Dependence of the volume per atom of Al2SbAs (P-4m2) on strain along [100] under uniaxial stress

The strain along [100] under uniaxial stress at which Al2SbAs (P-4m2) attains a volume per atom of 25.59 Å³, within 0.03 Å³, is sought through calculations with PBEsol in GPAW. Results are available solely for -3, -2, -1 and 0 %.

Initially, at 0 %, the value is 25.92 Å³. It is known that stretching a crystal usually gives it more volume. As the value obtained so far is too high, −2 % is chosen next and yields 25.66 Å³.

A linear estimate places the target at about −2.5 %. The run at the nearest setting, −3 %, yields 25.53 Å³. The search finds no suitable setting. Results for −3 % and −2 %, which are neighbours, bracket 25.59 Å³ without either falling within the tolerance. Interpolating linearly between them gives about −2.5 %, while the closest actual setting is −3 %, at 25.53 Å³.